Searching among crystals of three elements for a target volume per atom

Out of 11 crystals of three elements, I looked for one with a volume per atom of 24.438 Å³, within 0.600 Å³. Each candidate was calculated in turn using MACE-MPA-0 in MACE.

For each candidate, the known mean atomic mass is shown in the table below.

```
candidate         mean atomic mass (u)
EuZnSe2 (R-3m)                   93.82
ZnHgO2 (P3m1)                    74.49
Sc2AlBi3 (P-6m2)                123.97
GaRh5P (P4/mmm)                  87.89
HgPt2Te3 (P-3m1)                162.26
Si5Ge5Sn2 (Pm)                   61.75
MgCd5Te6 (Pm)                   112.66
Pd3PtSi4 (Pm)                    78.34
CoNi2Ru (R3m)                    69.35
Sc3SnB (Pm-3m)                   52.88
CeY2H9 (P-3m1)                   27.25
```

The choice of candidates was guided by earlier results for crystals of three elements, in which a higher mean atomic mass is mostly accompanied by a larger volume per atom.

1. I began with CoNi2Ru, which gives 11.884 Å³.
2. The result falls short of the target, so Sc2AlBi3 was chosen for its higher mean atomic mass (123.97 u). It gives 27.894 Å³.
3. Based on a straight line through the last two results, the mean atomic mass needed is about 112.18 u. The closest remaining candidate is MgCd5Te6 (112.66 u), giving 36.500 Å³.
4. The result for MgCd5Te6 moved away from the target, against the rule of thumb, so the mean atomic mass is clearly not all that matters. The search continues below. Since the result is too high, I moved to ZnHgO2, whose mean atomic mass is lower at 74.49 u, and this gives 15.138 Å³.
5. The last two results give a linear estimate of about 91.11 u for the mean atomic mass. Among those left, EuZnSe2 comes nearest at 93.82 u, and its result is 24.035 Å³.

This lies close enough to the target of 24.438 Å³, so the search ended with this crystal after five runs.